# A target substitution energy among zinc-doped crystals

We searched 9 zinc-doped crystals for a substitution energy of −1.0 eV (tolerance 0.2 eV), calculating one candidate after another with PBE in VASP 6.6.1.

Earlier calculations give the change in volume per atom of each candidate:

```
candidate  crystal structure                      defect  change in volume (%)
Al10WMo                 P312  Zn-doped, cell of 36 atoms                 −0.03
CrNiAs                 P-62m  Zn-doped, cell of 27 atoms                  0.22
NiAg                    R-3m  Zn-doped, cell of 32 atoms                 −0.97
Li2ZrO3                 C2/c  Zn-doped, cell of 36 atoms                 −0.04
AlAuO2              P6_3/mmc  Zn-doped, cell of 32 atoms                  1.07
YAlO3                   R-3c  Zn-doped, cell of 40 atoms                  2.13
LiRhO2                 Fd-3m  Zn-doped, cell of 32 atoms                  1.62
AlInCu2O4               C2/m  Zn-doped, cell of 32 atoms                  1.87
TiAl2               I4_1/amd  Zn-doped, cell of 24 atoms                 −0.31
```

The choice is guided by earlier results for zinc-doped crystals: in these, a larger change in volume per atom usually comes with a higher substitution energy.

For Zn-doped AlInCu2O4, the first candidate, the substitution energy is 4.0 eV. That is too high, so next is a crystal with a smaller change in volume per atom: Zn-doped TiAl2, at −0.31 %. It gives 0.3 eV. Above the target, hence a smaller change in volume per atom: Zn-doped NiAg, with −0.97 %, gives −0.9 eV. That identifies the crystal sought, and no further candidates are needed.